Worked example: finding the strain along [100] under uniaxial stress at which Cu2ZnSnSe4 (I-42m) reaches a chosen transverse strain

We want the strain along [100] under uniaxial stress that brings the transverse strain of Cu2ZnSnSe4 (I-42m) to −0.625 %, with a tolerance of 0.060 %. To find it, we run calculations with r2SCAN in VASP 6.6.1 at several settings. Only the settings -1.6, -0.8, +0.8 and +1.6 % are open to us, so we work with these.

Our first try is at −1.6 %, and it comes out at 0.625 %. The value so far is too high. Since a crystal that is stretched in one direction usually shrinks across it, the next setting should be +0.8 %. It gives −0.304 %. Using a linear estimate through the last two points gives about +1.63 %. The nearest setting is +1.6 %, and there the value is −0.604 %. This meets the target of −0.625 % within the tolerance, which took three runs in all.